This search determines the pressure that brings the density of K2PbClF6 (Fm-3m) to 3.506 g/cm³ (tolerance 0.010 g/cm³). Each run is a PET-OMAD-S calculation in UPET. Runs are available only at 0, 0.5, 1 and 2 GPa.

The search starts at 1 GPa, where the value is 3.587 g/cm³. The last result is too high. Given that pressure raises the density, the search continues with 0 GPa. The result there is 3.423 g/cm³. A linear estimate from the last two runs puts the target near 0.51 GPa. The closest setting available is 0.5 GPa, and it yields 3.510 g/cm³. This is within the tolerance, and the search ends.

The complete set of runs, in the order they were made, appears in the table below.

| pressure (GPa) | density (g/cm³) |
|---|---|
| 1 | 3.587 |
| 0 | 3.423 |
| 0.5 | 3.510 |